I am searching for the strain along [001] under uniaxial stress that brings the volume per atom of Zr2HfN3 (Cm) to 11.968 Å³, within 0.010 Å³. Each run is an r2SCAN calculation in the unnamed plane-wave code. My runs have to be done at one of -1.2, 0, +1.2 and +2.4 %.

Run 1 at 0 %: 11.909 Å³.

So far the result is too low. I know that stretching a crystal usually gives it more volume, so the next setting to try was +1.2 %. It gave 11.971 Å³. Close enough to 11.968 Å³. Search done.